We look for the biaxial strain in the (100) plane at which HfO2 (P2_1/c) has an in-plane stress of -6.89 GPa, within 1.00 GPa, using PBE in GPAW. Runs are possible only at the following settings: -3, -1.5, +1.5 and +3 %.

The search begins with a run at +1.5 %, which gives 5.76 GPa. The value so far is too high. Since more stretching needs more tensile stress, the next run uses -3 %, which gives -12.46 GPa. A linear estimate from the last two runs puts the target near -1.6 %. We run at -1.5 %, the closest setting available, and get -6.32 GPa. This result is close enough to -6.89 GPa, so we stop here.